Search among films that contain chlorine for a given electron affinity

The question is which of 12 films that contain chlorine has an electron affinity of 1.781 eV, within 0.100 eV. The electron affinity is calculated with PBE in Quantum ESPRESSO, one candidate after the other.

The table lists the mean nearest-neighbour distance of each candidate from earlier calculations.

```
candidate          crystal structure    film  mean nearest-neighbour distance (Å)
Cu2ICl(010)                   Pmc2_1  14.0 Å                               2.3988
Li4AgCl5(100)                 I4/mmm   7.5 Å                               2.3430
KCl(110)                   CsCl type   8.1 Å                               3.2824
Cs2PbCl6(110)                  Fm-3m  11.5 Å                               2.8220
CsTlICl(110)                    P4mm   3.5 Å                               3.1809
Cs2PtI3Cl3(11-20)                R3m  12.1 Å                               2.7598
CuCl(10-10)                 wurtzite  10.0 Å                               2.2778
CaCdAsCl(11-20)                P-6m2   7.0 Å                               2.6457
BaCl2(111)                  fluorite  17.1 Å                               3.1837
AgCl(001)                  rock salt   5.6 Å                               2.7400
CsCl(110)                  rock salt  12.5 Å                               3.4387
Na5Br4Cl(100)                 I4/mmm   8.4 Å                               2.8607
```

For films that contain chlorine, earlier results link the two properties. Those with a larger mean nearest-neighbour distance mostly have a smaller electron affinity. The next candidate is chosen on this basis.

The first candidate is Na5Br4Cl(100). Its electron affinity comes out as 2.370 eV. Above the target, so we move to a larger mean nearest-neighbour distance. CsTlICl(110) has 3.1809 Å and gives 2.061 eV. This is too high. So a crystal with a larger mean nearest-neighbour distance is next: BaCl2(111), with 3.1837 Å. It gives 1.764 eV. This crystal is the match. The search took three runs.